This part records a search among 10 crystals that contain lead for a net spin moment per atom of 0.57 μB, within 0.04 μB. Each candidate was calculated on its own with WC in FLEUR. The structures used here had already been relaxed with PBEsol.

From earlier calculations I already have the density of states near the Fermi level of every candidate. They are listed here:

```json
[
  {"candidate": "CdFePtPb", "structure": "P4mm", "DOS within 0.2 eV of the Fermi level (states/eV per atom)": 0.98},
  {"candidate": "HfFe2PbO6", "structure": "R32", "DOS within 0.2 eV of the Fermi level (states/eV per atom)": 0.45},
  {"candidate": "GdYPt2Pb2", "structure": "R3m", "DOS within 0.2 eV of the Fermi level (states/eV per atom)": 1.10},
  {"candidate": "MnCdFePb", "structure": "P4mm", "DOS within 0.2 eV of the Fermi level (states/eV per atom)": 0.87},
  {"candidate": "Co3PbN", "structure": "Pm-3m", "DOS within 0.2 eV of the Fermi level (states/eV per atom)": 0.95},
  {"candidate": "NdAuPb", "structure": "P-3m1", "DOS within 0.2 eV of the Fermi level (states/eV per atom)": 5.50},
  {"candidate": "ZrRuPb2O6", "structure": "Fm-3m", "DOS within 0.2 eV of the Fermi level (states/eV per atom)": 0.29},
  {"candidate": "TaFeSi2Pb2", "structure": "C2/m", "DOS within 0.2 eV of the Fermi level (states/eV per atom)": 0.59},
  {"candidate": "Mn4HgPb", "structure": "P-6m2", "DOS within 0.2 eV of the Fermi level (states/eV per atom)": 0.90},
  {"candidate": "RuPbO3", "structure": "cubic perovskite", "DOS within 0.2 eV of the Fermi level (states/eV per atom)": 0.60}
]
```

Earlier results show that, among crystals that contain lead, a higher density of states near the Fermi level mostly goes with a larger net spin moment per atom. This guided which candidate I tried next.

I started with MnCdFePb, whose net spin moment per atom came out as 1.49 μB.

That is too high, so I moved to a crystal with a lower density of states near the Fermi level: ZrRuPb2O6, at 0.29 states/eV per atom. It gave 0.20 μB.

From a linear estimate through the last two results, the target lies near a density of states near the Fermi level of 0.46 states/eV per atom. The closest remaining candidate is HfFe2PbO6, at 0.45 states/eV per atom. It gave 0.60 μB.

That is the crystal I was looking for: HfFe2PbO6, with 0.60 μB, found in three runs.